The biaxial strain in the (001) plane required for a set volume per atom in MnCdS2 (C2/m)

For MnCdS2 (C2/m), the volume per atom depends on the biaxial strain in the (001) plane. Using PBE in VASP, we search for the biaxial strain in the (001) plane that gives 19.683 Å³, within 0.040 Å³. Consider only 0, +1, +2 and +3 %, since runs at any other setting are not possible here.

At 0 %, the calculation yields 19.194 Å³. The value so far is too low. Since stretching a crystal usually gives it more volume, the next setting is +2 %. It gives 19.678 Å³. The tolerance is satisfied, and the search is complete.